Searching crystals of space group P2_1/c for a given band gap

The search covers 13 crystals of space group P2_1/c. Goal: a band gap of 4.466 eV, within 0.200 eV. Each candidate is run separately with PBEsol in the unnamed code. Already at hand is the mean atomic mass of every candidate:

| candidate | mean atomic mass (u) |
|---|---|
| Ca2SiO4 | 25 |
| HfVSe4 | 91 |
| Ca2GeO4 | 31 |
| AgSb2 | 117 |
| ScAl2InO6 | 31 |
| Na2Be2O3 | 16 |
| NiPtGe2 | 100 |
| NbSbO4 | 46 |
| SrSnS2 | 68 |
| RuAsS | 69 |
| RuPSe | 70 |
| Ca2SnO4 | 38 |
| ScTaPb2O6 | 74 |

Among crystals of space group P2_1/c, those with a higher mean atomic mass mostly have a smaller band gap, according to earlier results. The choice follows that. First up: NiPtGe2. Result: 0.000 eV. To bring the value up, the next candidate has a lower mean atomic mass: Na2Be2O3 (16 u). It returns 4.331 eV. This is the crystal that was looked for.